# Searching crystals that contain gallium for a given maximum zone-centre phonon frequency without LO shift

To find which of 10 crystals that contain gallium reaches a maximum zone-centre phonon frequency without LO shift of 538.59 cm⁻¹ (within 20.00 cm⁻¹), I calculated candidates one after the other using SevenNet-l3i5 in SevenNet.

Earlier calculations already give the mean nearest-neighbour distance of every candidate, listed below.

```
candidate   structure  mean nearest-neighbour distance (Å)
YAlGa            Cmcm                               2.8277
ScAlGa2N4       P-42m                               1.9583
AlGa4InN6          Cm                               1.9535
Ga2CuAuSe4        I-4                               2.4683
YGaPt2       P6_3/mmc                               2.7321
ZnGa2O4        spinel                               2.0084
Ga4Sb3As         Amm2                               2.5801
GaTlSb2         P-4m2                               2.7721
GaBAs2            R3m                               2.1953
Y2ScGaN4       I4/mmm                               2.3219
```

Among crystals that contain gallium, a larger mean nearest-neighbour distance has mostly gone with a lower maximum zone-centre phonon frequency without LO shift in earlier results. That steered which candidate I picked next.

I started with ZnGa2O4, which gave 646.46 cm⁻¹. Too high, so I picked GaBAs2, whose mean nearest-neighbour distance of 2.1953 Å is larger. Its result was 546.62 cm⁻¹. That matches the target of 538.59 cm⁻¹, so the search among the crystals ended here after two runs.